The task is to find, among 9 crystals of space group I-4m2, a crystal whose volume per atom is 21.1 Å³ within 0.6 Å³. I run PBEsol in VASP 6.6.1 for one candidate after another. The following table gives the known mean atomic mass of every candidate.

| candidate | mean atomic mass (u) |
|---|---|
| SnAsO4 | 43 |
| Sc3Ga5N8 | 37 |
| InSi2SbO8 | 35 |
| NbAl2Ni | 51 |
| Ge5Pb | 95 |
| Zr2SiGeO8 | 34 |
| Mg2Sn3O5 | 48 |
| EuLuV2Se8 | 88 |
| In2BSb2P | 86 |

Earlier results for crystals of space group I-4m2 show that those with a higher mean atomic mass mostly have a larger volume per atom. I use this to choose the next candidate.

1. My first calculation is for EuLuV2Se8, which gives 27.0 Å³.
2. Since the value is too high, I move to NbAl2Ni, whose mean atomic mass is lower at 51 u. The result is 14.4 Å³.
3. I need a higher value, so I go to a crystal with a higher mean atomic mass. For In2BSb2P, with 86 u, I get 25.5 Å³.

After three runs, I have not found the crystal I am looking for. The results so far and the rule that guided the search put its mean atomic mass between 51 u and 86 u, but none of the candidates I have not yet tried falls in that range. The closest result was for In2BSb2P, at 25.5 Å³.